We run GPAW 26.7.0 with r2SCAN on GaP (R-3m) and change the biaxial strain in the (0001) plane until the volume per atom lands on 21.13 Å³, within 0.05 Å³. The runs are limited to -1.5, -0.75, 0, +0.75 and +1.5 %, and nothing in between.

We start at +0.75 % and get 20.90 Å³. Right now we are too low. Here the physics helps: stretching a crystal usually gives it more volume. That points us to +1.5 %, which gives 21.16 Å³. That falls inside the tolerance around the target, and we are done after two runs.